Here the search runs over crystals, not settings: 9 crystals that contain aluminium, each calculated in turn with PBE in Quantum ESPRESSO, until one has a minimum direct gap of 1.770 eV within 0.090 eV.

We start from the volume per atom values of the candidates, which come from earlier calculations:

```
candidate  structure  volume per atom (Å³)
ScAlIn4N6         Cm                14.740
YAl2N3         P-3m1                10.514
LiAlIr4O8      F-43m                11.332
LaAl2BiO6      P-3m1                13.533
AlAuO2      P6_3/mmc                11.514
AlBO3           R-3c                 8.170
Al5AsP4         Imm2                21.366
LuYAl2O6       Fm-3m                10.042
InAlSb2         P3m1                33.129
```

Earlier results for crystals that contain aluminium show that those with a larger volume per atom mostly have a smaller minimum direct gap. We use this to guide the choice.

First comes ScAlIn4N6: 0.832 eV.

The result is below the target, so we move to a smaller volume per atom. The crystal LuYAl2O6, at 10.042 Å³, gives 3.035 eV.

A linear estimate from the last two results points to a volume per atom near 12.740 Å³. The closest remaining candidate is LaAl2BiO6, at 13.533 Å³, which gives 2.524 eV.

The search ends here without a match. From the results so far and the search rule, the crystal we want should have a volume per atom between 13.533 Å³ and 14.740 Å³, but none of the untried candidates falls in that range. The closest result was that of LaAl2BiO6, at 2.524 eV.